**How biaxial strain in the (0001) plane controls the effective hole mass of K4BrCl3 (R-3m)**

The task: find the biaxial strain in the (0001) plane at which the effective hole mass of K4BrCl3 (R-3m) comes to 2.498 mₑ, within 0.020 mₑ. The runs use RPBE+D3 in VASP 6.6.1. The structures were relaxed beforehand with PBEsol, a different method. Each run must use one of the listed settings. These are 0, +1, +2 and +3 %.

The search begins at 0 %, with a result of 2.295 mₑ. The first run used the setting at one end of the range. Its result was too low. Only settings on one side remain, so +1 % comes next. It gives 2.442 mₑ. Still short of the target. Going further, to +3 %, gives 2.622 mₑ. Draw a straight line through the last two results. It hits the target at about +1.6 %. We run the nearest setting, +2 %, and get 2.507 mₑ. This is within the tolerance. The search ends.

Below, the same runs are shown as a table, from first to last.

```json
[
  {"strain (%)": 0, "hole mass (mₑ)": 2.295},
  {"strain (%)": 1, "hole mass (mₑ)": 2.442},
  {"strain (%)": 3, "hole mass (mₑ)": 2.622},
  {"strain (%)": 2, "hole mass (mₑ)": 2.507}
]
```